Screening crystals that contain oxygen by maximum zone-centre phonon frequency without LO shift

We look for a crystal among 13 crystals that contain oxygen with a maximum zone-centre phonon frequency without LO shift of 564.90 cm⁻¹. A deviation of up to 20.00 cm⁻¹ is accepted. Each candidate is calculated separately with SevenNet at the SevenNet-0 level.

The table below shows the mean nearest-neighbour distance for each candidate. These values come from earlier calculations.

```
candidate    structure  mean nearest-neighbour distance (Å)
SrRu2PbO6         Imm2                               2.1131
Hf2TiVO8          P2/m                               1.9910
ZrZnO3             R3c                               2.0392
Mg2SiGeO6           Cc                               1.7632
BaSrRu2O6        Fm-3m                               2.1793
Zr4HfC2O3         R-3m                               2.2848
GePbB2O6           R-3                               1.5597
Mg2Zn3Cd2O7        R3m                               2.0218
CsKBrNO8         I-4m2                               1.7618
ScTaO4          Cmc2_1                               1.9742
SrCaTa2O6       P4/mmm                               2.1832
TaInSi2O8        I-4m2                               1.7221
NaLiTa2O6       P4/mmm                               2.1507
```

Among crystals that contain oxygen, a larger mean nearest-neighbour distance mostly goes with a lower maximum zone-centre phonon frequency without LO shift. This comes from earlier results. It helps us pick the next candidate. First up is Zr4HfC2O3, with a maximum zone-centre phonon frequency without LO shift of 481.30 cm⁻¹. This is too low. So we pick a crystal with a smaller mean nearest-neighbour distance: BaSrRu2O6, at 2.1793 Å. It gives 572.33 cm⁻¹. This crystal meets the target of 564.90 cm⁻¹ within the tolerance. We stop here, after two runs.